### Finding the thickness of a hydrogen-capped film with (110) faces that gives SnC (zinc blende) a chosen ionisation energy

This section looks for the thickness of a hydrogen-capped film with (110) faces at which the ionisation energy of SnC (zinc blende) comes to 4.41 eV (to within 0.01 eV). The calculations use WC in SIESTA 5.4.2. The geometries were not relaxed with the method used here but beforehand with PBEsol. A run may be requested at 5.3, 7.1, 8.9 and 10.7 Å, but not at any other setting.

The first run, at 7.1 Å, gives 4.51 eV.

That is too high, and one run does not show which way to go, so a second run is made at 10.7 Å. It gives 4.41 eV.

That is close enough to the target to count, and the search ends here.